This section describes a search among 15 films that contain indium for one whose band gap equals 0.51 eV, within 0.06 eV. Each candidate is calculated individually with PBE in the unnamed plane-wave code. The table below lists the previously calculated mean nearest-neighbour distance for each of the candidates.

```
candidate	crystal structure	film	mean nearest-neighbour distance (Å)
GaIn2As2N(100)	Imm2	7.8 Å	2.204
In2Te2S(010)	Cm	4.3 Å	2.554
In3Ag5(11-20)	P-3m1	7.8 Å	2.890
In2Ag(101)	I4/mcm	6.7 Å	2.891
InAg3(111)	Cu3Au type	4.9 Å	2.991
InTlP2(11-20)	R3m	8.5 Å	2.575
Y3In2N5(11-20)	R-3m	3.4 Å	2.153
GaInAsP(11-20)	R3m	6.2 Å	2.441
GaIn4Bi5(100)	I-4m2	4.8 Å	2.884
In4SbAs3(11-20)	P3m1	6.7 Å	2.686
In3AsP2(110)	P4mm	8.5 Å	2.592
Ta4InTe4Se4(001)	F-43m	16.8 Å	2.630
InP(110)	–	8 Å, P at the surface	2.554
In2TeSe(110)	P4/mmm	15.3 Å	2.962
ScAl2InO6(010)	P2_1/c	10.3 Å	1.853
```

In earlier results for films that contain indium, those with a larger mean nearest-neighbour distance have mostly shown a smaller band gap. The search makes use of this relation when selecting candidates.

1. For In2TeSe(110), the first crystal considered, the calculation gives 0.00 eV.
2. This is too low, so a crystal with a smaller mean nearest-neighbour distance is chosen next: In4SbAs3(11-20), with a mean nearest-neighbour distance of 2.686 Å. It gives 0.90 eV.
3. On a linear estimate from the last two results, the target corresponds to a mean nearest-neighbour distance of about 2.806 Å. The candidate nearest to this is GaIn4Bi5(100), at 2.884 Å, and the calculation gives 0.53 eV.

With this result the search is complete after three runs. The crystal matches 0.51 eV within the tolerance.